### Identification of a crystal with a given band gap among crystals that contain cadmium

Among 11 crystals that contain cadmium, we seek a crystal whose band gap equals 2.106 eV to within 0.080 eV. Candidates are calculated one after the other with LDA, using Quantum ESPRESSO 7.5. The geometries on which these values rest were obtained by relaxation with PBEsol.

Known values of the mean atomic mass for the candidates are as follows.

```
candidate     structure  mean atomic mass (u)
CsKCd2Cl6         Fm-3m                  61.0
Mg3Cd3As4         P-42m                  71.0
Al8Cd2NiPt         P2/m                  57.9
CaCdS2O8           Amm2                  28.7
ZnCdSe2             R3m                  83.9
In2CdO4          spinel                  58.0
CdAu2SiS4         I-42m                  82.8
CdHgTeSe           P3m1                 129.9
TiCd2SnO6            R3                  48.7
MgZnCd2Se2S2       P3m1                  67.1
SrCd2Sb2          P-3m1                 111.2
```

For crystals that contain cadmium, previous calculations indicate that the band gap is mostly smaller where the mean atomic mass is higher. The candidates are selected on this basis.

1. The first candidate is In2CdO4, whose band gap comes out as 0.908 eV.
2. The result falls short of the target. The next candidate is therefore CaCdS2O8, whose mean atomic mass is lower at 28.7 u. Its result is 3.397 eV.
3. Joining the two most recent results by a straight line indicates a mean atomic mass of about 43.9 u. Among those left, TiCd2SnO6 (48.7 u) lies nearest and gives 2.094 eV.

Since this crystal matches the target of 2.106 eV, the search concludes with it.